This report follows a search among 11 crystals of three elements. The target is a mean nearest-neighbour distance of 2.17 Å within 0.03 Å, and we calculate each candidate with r2SCAN+SOC in the unnamed plane-wave code. Below, we list the mean atomic mass of each candidate, available before the search.

```
candidate         mean atomic mass (u)
TlAgTe (Pnma)                      147
TaNbC2 (R-3m)                       74
Nb6CN2 (P-31m)                      66
Sn6Te5Se (C2/m)                    119
LaInPt (P-62m)                     150
Ta3SiGe4 (P-43m)                   108
In3Ru2Pb (Pmma)                    126
Hf2TiC3 (I4/mmm)                    73
Ti2AlCu (P3m1)                      47
ZrHf2N (Cmmm)                      116
ScTaS2 (P-6m2)                      73
```

Earlier results for crystals of three elements show that those with a higher mean atomic mass mostly have a larger mean nearest-neighbour distance, and this guides the choice.

1. For Hf2TiC3, the first candidate, we get 2.22 Å.
2. The last value lies above the target, so the next candidate needs a lower mean atomic mass. We choose Nb6CN2 (66 u), which gives 2.17 Å.

With this result the crystal matches 2.17 Å, and the search stops after two runs.